## Tuning the volume per atom of Cu4Au3PdSn4 (Amm2) through the strain along [100] under uniaxial stress

The aim of this part of the work was to locate the strain along [100] under uniaxial stress for which the volume per atom of Cu4Au3PdSn4 (Amm2) equals 18.272 Å³ within a tolerance of 0.006 Å³. The calculations were carried out with PET-OMat-S in UPET 0.3.1. Since runs are possible only at -2.25, -1.5, -0.75 and 0 %, the answer is restricted to these values.

The search started from 0 %, which gives a value of 18.313 Å³. It is known that stretching a crystal usually gives it more volume. As the current result was too high, this pointed to -1.5 % as the next setting, and the run there gave 18.234 Å³.

Drawing a straight line through the last two points suggests that the target is reached at roughly -0.78 %. At the nearest available setting, -0.75 %, the calculation yields 18.270 Å³. The result is thus within the tolerance, and the search concluded after three runs in total.